**Determination of the biaxial strain in the (001) plane at which Ba2SnPbO6 (P4/mmm) attains a given volume per atom**

The volume per atom of Ba2SnPbO6 (P4/mmm) is to be brought to 14.519 Å³, with a tolerance of 0.020 Å³, by varying the biaxial strain in the (001) plane. All values are obtained from PET-MAD-S 1.6 calculations in UPET 0.3.1. It is assumed that runs are possible at -2.25, -1.5, -0.75 and 0 % and at no other settings.

The first run, at 0 %, gives 14.992 Å³. It is known that stretching a crystal usually gives it more volume. With the current value too high, the setting is therefore moved to -0.75 %, and 14.825 Å³ is obtained. A straight line through the last two runs reaches the target at about -2.12 %. The nearest available setting is -2.25 %, which gives 14.514 Å³. The result agrees with the target within the tolerance, so the search is stopped after three runs.